For TaNb3N4 (C2), we look for the shear strain between [100] and [001] at which the minimum direct gap comes to 0.557 eV within 0.010 eV. All runs use PBE and are done in CP2K 2026.2. Structural relaxation was done in a separate step with PBEsol, ahead of these calculations. Runs can be done at 0, +0.75, +1.5 and +2.25 %, but not at any setting in between or beyond.

At 0 %, the first result is 0.691 eV.

Starting at one end of the range gave a value above what we want. From here the search can only go one way, so we try +0.75 %. The result is 0.637 eV.

The last step went the right way but not far enough, so the next run is at +1.5 %, further on. It gives 0.585 eV.

A straight line through the last two runs reaches the target at about +1.90 %. The nearest available setting is +2.25 %, which gives 0.533 eV.

None of the available settings works. The target of 0.557 eV falls between the results for the neighbours +1.5 % and +2.25 %, and both miss by more than the tolerance. Of the two, +2.25 % comes closest with 0.533 eV. A straight line between the results suggests about +1.90 %.